**Finding the share of F replaced by Cl at which LiF (rock salt) reaches a target volume per atom**

We want the share of F replaced by Cl at which LiF (rock salt) has a volume per atom of 10.9 Å³, give or take 0.4 Å³. To find it we run LDA calculations with GPAW. We're limited here, because the only settings available for a run are 0, 25, 50, 75 and 100 %.

First we try 25 %. That gives 10.0 Å³. We're too low, and we need a second point to see the trend, so we run at 0 %. The result is 7.7 Å³. The last step moved us away from the target, so the next run is at 50 %, on the other side. It gives 12.1 Å³. What we end up with is a target, 10.9 Å³, caught between 25 % and 50 %, two adjacent settings whose results both miss it by more than the tolerance. Of the two, 25 % comes closer, giving 10.0 Å³, and a linear estimate between them places the target at about 36 %.

Below, the runs we just went through are gathered into a single table, kept in the order they were done.

| share replaced (%) | volume per atom (Å³) |
|---|---|
| 25 | 10.0 |
| 0 | 7.7 |
| 50 | 12.1 |